Target volume per atom of TiNb4N5 (C2/m): scan over pressure

Calculations with PBEsol in SIESTA were run for TiNb4N5 (C2/m) to find the pressure giving a volume per atom of 9.997 Å³, within 0.020 Å³. Only the settings 0, 3, 6 and 12 GPa were accessible to the calculations.

At 0 GPa, the first calculation gave 10.351 Å³. Because pressure lowers the volume per atom, a value that was too high pointed towards 6 GPa. The run at 6 GPa gave 10.169 Å³. The last two runs, joined by a straight line, pointed to about 11.7 GPa. The next run was therefore made at 12 GPa, the nearest available setting, and gave 10.004 Å³. The value fell within the tolerance around the target of 9.997 Å³, which ended the search.